Finding the biaxial strain in the (010) plane that gives Si2GeSnO8 (C2) its desired density

Calculations with r2SCAN, performed in VASP 6.6.1, are used to locate the biaxial strain in the (010) plane at which Si2GeSnO8 (C2) has a density of 3.335 g/cm³, within 0.010 g/cm³. Calculations are available only at the following settings: -2, -1, 0, +1 and +2 %.

An initial run is made at 0 %, and it gives 3.442 g/cm³. It is well established that stretching a crystal usually lowers its density. As the current result was too high, the setting +2 % was the sensible next choice, and it returned 3.330 g/cm³. That is close enough to the target of 3.335 g/cm³, so the search stops after two runs. For exactly 3.335 g/cm³, interpolation between the runs gives a setting of about +1.91 %.